Which biaxial strain in the (100) plane gives Zn2GaCuTe4 (I-42m) a strain normal to the plane of -1.626 % within 0.200 %? Calculations with HSE06 in the unnamed plane-wave code answer this. Calculations are available only at -1.6, -0.8, +0.8 and +1.6 %.

The first run, at +0.8 %, gives -0.862 %.

The search moves to +1.6 %, because the value is too high and a crystal that is stretched in a plane usually gets thinner across it. The result there is -1.724 %. That matches the target of -1.626 % within the tolerance, and the search stops here.